Which value of the strain along [1-100] under uniaxial stress gives ZrAl4C4 (P-3m1) the wanted mean nearest-neighbour distance

At which strain along [1-100] under uniaxial stress does the mean nearest-neighbour distance of ZrAl4C4 (P-3m1) come to 2.0343 Å, within 0.0009 Å? We answered this with SevenNet-0 calculations in SevenNet 0.13.0. Only -3, -2, -1 and 0 % are available as settings for the runs.

A first calculation at 0 % yields 2.0527 Å. It is known that stretching a crystal usually moves its atoms apart. The result so far was too high, so the next setting was −1 %. This gave 2.0465 Å. From a straight line through the last two results, the target lies at about −3.0 %. At −3 %, the closest setting, the value is 2.0341 Å. This lies within the tolerance, which ends the search after three runs.

The table below lists all runs in the order in which they were made.

| strain (%) | mean nearest-neighbour distance (Å) |
|---|---|
| 0 | 2.0527 |
| −1 | 2.0465 |
| −3 | 2.0341 |